**Searching crystals of space group Pmm2 for a given maximum zone-centre phonon frequency without LO shift**

The question is which of 12 crystals of space group Pmm2 has a maximum zone-centre phonon frequency without LO shift of 502 cm⁻¹, within 30 cm⁻¹. I calculated the maximum zone-centre phonon frequency without LO shift with PET-OMat-S in UPET, one candidate at a time. Here is the mean nearest-neighbour distance for each candidate, taken from earlier calculations:

| candidate | mean nearest-neighbour distance (Å) |
|---|---|
| Co2Ni3PdRu2 | 2.55 |
| Mg2ScTa | 2.95 |
| Ag5PdSn2 | 2.89 |
| Mn2FeNi4Pt | 2.53 |
| YAlAsP | 2.52 |
| In2Co3Pd3Bi2 | 2.56 |
| V2SnPbH2 | 2.21 |
| TiNbAl2Cu4 | 2.66 |
| In4B4Sb5As3 | 2.39 |
| CdSnSeS | 2.68 |
| AlBSbN | 1.91 |
| Mn2Co2Ni3Pd | 2.50 |

The earlier results for crystals of space group Pmm2 point to a trend: a larger mean nearest-neighbour distance mostly goes along with a lower maximum zone-centre phonon frequency without LO shift. That's what guides the choice here.

Starting with AlBSbN, the calculated maximum zone-centre phonon frequency without LO shift is 888 cm⁻¹. That's above the target. Next is V2SnPbH2, whose mean nearest-neighbour distance is larger at 2.21 Å, and it gives 1141 cm⁻¹. V2SnPbH2 went in the opposite direction to what the mean nearest-neighbour distance suggested, so the mean nearest-neighbour distance is only a rough guide. Since the result is above the target, I picked a crystal with a larger mean nearest-neighbour distance, Ag5PdSn2 with 2.89 Å, and got 150 cm⁻¹. Drawing a straight line through the previous two points, the target should be near a mean nearest-neighbour distance of 2.65 Å. The nearest remaining candidate is TiNbAl2Cu4, at 2.66 Å, which gives 359 cm⁻¹. From the last two results, a linear estimate gives a mean nearest-neighbour distance of about 2.50 Å. Of the remaining crystals, Mn2Co2Ni3Pd is nearest with 2.50 Å. Its result is 273 cm⁻¹. Mn2Co2Ni3Pd went in the opposite direction to what the mean nearest-neighbour distance suggested, so the mean nearest-neighbour distance is only a rough guide. Since the result is below the target, I picked a crystal with a smaller mean nearest-neighbour distance, In4B4Sb5As3 with 2.39 Å, and got 499 cm⁻¹. This one meets the target of 502 cm⁻¹, so the search ends here after six runs.